I want the share of Hf replaced by Al at which the volume per atom of HfB2 (P6/mmm) reaches 9.43 Å³, within 0.06 Å³. I calculate it with PET-OMAD-S in UPET. The available settings are 0, 25, 50, 75 and 100 %, and nothing in between.

I begin with 100 % and get 8.46 Å³.

I started at one end of the available settings and the value was too low. Every remaining setting lies on one side. With 50 % the value is 9.17 Å³.

A straight line through the last two runs reaches the target at about 32 %. The nearest setting available is 25 %, which gives 9.46 Å³.

That meets the target of 9.43 Å³, and I end the search.